### Finding the strain along [0001] under uniaxial stress that gives YAl3O6 (R3) the wanted minimum direct gap

The question is at which strain along [0001] under uniaxial stress the minimum direct gap of YAl3O6 (R3) reaches 8.72 eV, within 0.01 eV. I answered it with GLLB-SC calculations in GPAW. The geometries come from an earlier relaxation with r2SCAN. That is not the method behind the values here. The runs are limited to 0, +0.8, +1.6 and +2.4 %.

I started at 0 %. That gives 8.60 eV. Since the first run already used a setting at the end of the range, there was nowhere to go but back. Its value had been too low. I moved to +0.8 %. That run gives 8.68 eV. The change went the right way but fell short. Going on to +2.4 % gives 8.75 eV. A linear estimate through the last two runs points to about +1.71 %. +1.6 % is the nearest setting available, and it gives 8.72 eV. That is close enough to the target of 8.72 eV, and I stopped there.